# Target minimum direct gap for GaP (R-3m): search over biaxial strain in the (0001) plane

For GaP (R-3m), the biaxial strain in the (0001) plane giving a minimum direct gap of 1.432 eV within 0.020 eV is located by calculations with r2SCAN in VASP. Calculations are available only at the following settings: 0, +1.2, +2.4 and +3.6 %.

At 0 %, the first run yields 1.584 eV. The first run used the extreme setting at one end of the available range, and its value was already too high. Only settings on one side of it could therefore bring the value down, and the next run used +2.4 %, which gave 1.282 eV.

From a straight line through the two latest runs, the target lies at about +1.2 %. The nearest setting available is +1.2 %. It gives 1.430 eV. The result agrees with the target of 1.432 eV within the tolerance, so no further runs were made.